**Reaching a wanted density in Si3GeO8 (Fmm2) by adjusting the pressure**

Our aim is to find the pressure at which Si3GeO8 (Fmm2) has a density of 2.20 g/cm³, within 0.01 g/cm³. To this end we carry out a series of r2SCAN calculations in VASP. The calculations, however, can be carried out only at 0, 3, 6 and 12 GPa, so any answer has to come from among these settings.

At 0 GPa, the first calculation gives a value of 2.15 g/cm³. To correct a value that is too low, we use the fact that pressure raises the density. It points to 6 GPa as the next setting, for which we find 2.25 g/cm³.

A straight line through the last two runs reaches the target at about 3.0 GPa. The nearest available setting is 3 GPa, which gives 2.20 g/cm³. The result therefore lies close enough to the target of 2.20 g/cm³, and we stop after three runs.

It is helpful to see the whole sequence at once, so the table below gives each run described above in the order in which it was carried out.

```
pressure (GPa)  density (g/cm³)
0                          2.15
6                          2.25
3                          2.20
```